## A crystal with the wanted effective electron mass, picked from crystals of space group P3m1

Which of these 13 crystals of space group P3m1 has an effective electron mass of 0.45 mₑ, give or take 0.02 mₑ? We work through them one by one with LDA runs in SIESTA. Each candidate's minimum direct gap is known from previous calculations and listed below.

| candidate | minimum direct gap (eV) |
|---|---|
| W3MoTe2Se6 | 1.194 |
| Zn4TeSe2S | 0.394 |
| Zn6Se5S | 1.561 |
| Cd6SeS5 | 0.790 |
| Zn2PI | 0.890 |
| Cd5HgTe6 | 0.442 |
| Cd4Pb2SeS5 | 1.240 |
| ScAlGaN3 | 1.968 |
| HfSeS | 1.405 |
| TiSi3C4 | 1.061 |
| Mg5HgTe3S3 | 0.421 |
| Mg4Te2SeS | 1.678 |
| Ga2CS | 1.472 |

Among crystals of space group P3m1, a larger minimum direct gap mostly goes with a larger effective electron mass in earlier results. We use that to guide the choice.

First candidate: Cd5HgTe6, with an effective electron mass of 0.04 mₑ. Too low, so we chose HfSeS, with a larger minimum direct gap of 1.405 eV. It gives 0.46 mₑ. This one fits 0.45 mₑ within the tolerance, so the search ends here after two runs.